My question here is simple: what pressure brings the volume per atom of ZrTiTa2Si2 (Amm2) to 16.90 Å³, give or take 0.06 Å³? To find out, I ran r2SCAN calculations in VASP 6.6.1. The settings available to me were limited to 0, 3, 6, 9 and 12 GPa.

I started at 9 GPa and got 16.02 Å³. So far the value was too low. It is well established that pressure lowers the volume per atom, so the next setting to try was 6 GPa, and it gave 16.29 Å³. By a straight line through the last two points, the target should lie around -0.8 GPa. At 0 GPa, the nearest setting, the result is 16.91 Å³. This falls within the tolerance, and I stopped there.